We sought the crystal among 11 crystals that contain scandium whose minimum direct gap is 0.98 eV, within 0.10 eV. The minimum direct gap was calculated for one candidate at a time with WC in SIESTA. The following table reports, for each candidate, the formation energy obtained in earlier calculations.

```
candidate    structure  formation energy (eV/atom)
ScTaPb2O6       P4/mmm                       −2.57
ScTaO4            Cmmm                       −3.39
LaY2ScO6          P3m1                       −3.70
ScGaCu2O4        P-3m1                       −1.96
Sc2GeTe2Se2       Imm2                       −1.02
KScO2             R-3m                       −2.99
ScAlCu2O4        P-3m1                       −2.30
ScInCu2O4        P-3m1                       −1.85
ScGaInBN4         P2/m                       −0.69
LaLu2ScO6         P3m1                       −3.65
ScInO3            R-3c                       −2.57
```

Earlier results for crystals that contain scandium show that those with a higher formation energy mostly have a smaller minimum direct gap. This trend guides the choice of candidates.

For the first candidate, LaLu2ScO6, the minimum direct gap came out as 3.69 eV. The value was too high. The next candidate, Sc2GeTe2Se2, has a higher formation energy of −1.02 eV/atom, and it gave 0.26 eV. Drawing a straight line through the last two results gives a formation energy of about −1.57 eV/atom for the target. We chose ScInCu2O4, at −1.85 eV/atom, and obtained 0.99 eV. It is therefore the crystal that was looked for. The search required three runs.